# Locating the pressure at which InNi2Sb (Heusler) attains a given density

We sought the pressure at which the density of InNi2Sb (Heusler) reaches 9.54 g/cm³ to within 0.03 g/cm³, using PBEsol calculations in VASP 6.6.1. Runs are available at 0, 2, 4, 6 and 8 GPa and at no other settings.

The first run was performed at 0 GPa and gave 9.39 g/cm³.
The value obtained so far was too low. Since pressure raises the density, the next run used 4 GPa, which gave 9.68 g/cm³.
A straight line through the last two points reaches the target at about 2.1 GPa. The nearest available setting is 2 GPa, which gave 9.54 g/cm³.
The result is within the tolerance, and no further runs were needed. In total the search took three runs.